For SnC (zinc blende), the ionisation energy is to be brought to 4.82 eV, within 0.01 eV, by choice of thickness of a hydrogen-capped film with (110) faces. Each run is a calculation with r2SCAN in GPAW. Runs can be carried out at 5.4, 7.2, 9 and 10.8 Å and at no other setting.

First run: 9 Å, result 4.63 eV. Too low, direction unknown. Second run at 5.4 Å: 4.82 eV. The tolerance is met, so no further run is needed.